**Locating a target volume per atom among crystals of space group P4/nmm that contain tantalum**

Which of 11 crystals of space group P4/nmm that contain tantalum has a volume per atom of 23.2 Å³, within 0.6 Å³, is determined with PBE in VASP, the volume per atom being calculated for one candidate at a time. Known values of the mean atomic mass are given for all candidates in the following table.

```
candidate	mean atomic mass (u)
TaOF	71.98
Ta2C	124.64
SrTaO2	75.14
TaWSi4	79.52
TaPb	194.07
TiTa	114.41
NaTa	101.97
LuTa2	178.96
LiTaO2	54.97
TaHBr2	85.44
TaO	98.47
```

It is known from earlier results for crystals of space group P4/nmm that contain tantalum that the volume per atom is mostly larger when the mean atomic mass is higher. The search is directed accordingly. For TiTa, taken first, the volume per atom is found to be 17.8 Å³. The result falls short of the target, and a candidate with a higher mean atomic mass is therefore chosen, namely LuTa2 (178.96 u). It yields 23.5 Å³. This crystal matches the target of 23.2 Å³, and the search is stopped.